# A search among crystals that contain nitrogen for a chosen Young's modulus

The task: among 15 crystals that contain nitrogen, find one with a Young's modulus of 334 GPa, within 10 GPa. Each candidate is calculated in turn with r2SCAN in VASP 6.6.1. Earlier calculations give the formation energy of each candidate. The table lists them.

```
candidate          formation energy (eV/atom)
Sc2C3N6 (C2/m)                         -0.864
Sc5InN6 (P4/mmm)                       -1.820
TiMoN2 (P4/mmm)                        -1.077
GaAl3N4 (Cm)                           -1.436
TiWN2 (Pmm2)                           -1.202
GaIn2N3 (P3m1)                         -0.230
Ga3AlN4 (Cm)                           -0.928
Ti3GaN4 (Pm-3m)                        -1.415
ScInN2 (Pmn2_1)                        -0.993
Al4SeCN2 (I-42m)                       -0.924
AlN (zinc blende)                      -1.668
Sc4InN5 (I4/m)                         -1.740
ScAl2N3 (I-4m2)                        -1.645
ZrHf3N4 (Pm-3m)                        -1.981
ScInN2 (P-4m2)                         -0.990
```

A rule from earlier results applies to crystals that contain nitrogen. Those with a higher formation energy mostly have a lower Young's modulus. So the formation energy guides the choice.

First up: ScAl2N3, with a Young's modulus of 203 GPa. The value is below the target. Next is ZrHf3N4, with a lower formation energy of -1.981 eV/atom. It gives 423 GPa. A straight line through the last two results puts the target at a formation energy of about -1.845 eV/atom. Of those left, Sc5InN6 comes nearest, at -1.820 eV/atom. It gives 363 GPa. Linear estimate: formation energy near -1.742 eV/atom. Of the remaining crystals, Sc4InN5 is closest (-1.740 eV/atom). The calculation gives 353 GPa. The value is above the target. Next is AlN, with a higher formation energy of -1.668 eV/atom. It gives 332 GPa. That is close enough to 334 GPa. The search ends after five runs.